Calculations with PBEsol in the unnamed plane-wave code are made one candidate at a time to find which of 11 crystals of space group R-3 has a band gap of 2.75 eV, within 0.10 eV.

For each candidate, the shortest interatomic distance from previous calculations is given in the table below.

| candidate | shortest distance (Å) |
|---|---|
| CaSnS3 | 2.546 |
| MnNiO3 | 1.857 |
| Mo3Se4 | 2.523 |
| Al2O3 | 1.837 |
| ZnSnO3 | 2.024 |
| TiZnO3 | 1.869 |
| MgSnO3 | 2.039 |
| MnSnF6 | 1.982 |
| TiGeO3 | 1.898 |
| LiNbO3 | 1.886 |
| CaMnF6 | 1.815 |

As a guide, earlier data on crystals of space group R-3 show that the band gap is mostly smaller for those whose shortest interatomic distance is larger.

Candidate 1 is LiNbO3, and the result is 3.98 eV. The value lies above the target, so MgSnO3, whose shortest interatomic distance is larger at 2.039 Å, is calculated next. It gives 2.74 eV. This crystal therefore meets the criterion, and the search stops after two runs.